Adjusting the thickness of a film with (10-10) faces to reach a set mean nearest-neighbour distance in AlCo (R-3m)

Using PBEsol in VASP, we determined the thickness of a film with (10-10) faces required for the mean nearest-neighbour distance of AlCo (R-3m) to equal 2.369 Å within 0.003 Å. Runs are available at 3.9, 4.6, 5.4 and 6.2 Å and at no other settings.

The first calculation, at 3.9 Å, gave 2.340 Å.

The result at the limiting setting was too low, which left a single direction open for the search. The value obtained with 5.4 Å was 2.368 Å.

With this value inside the tolerance, the search was concluded.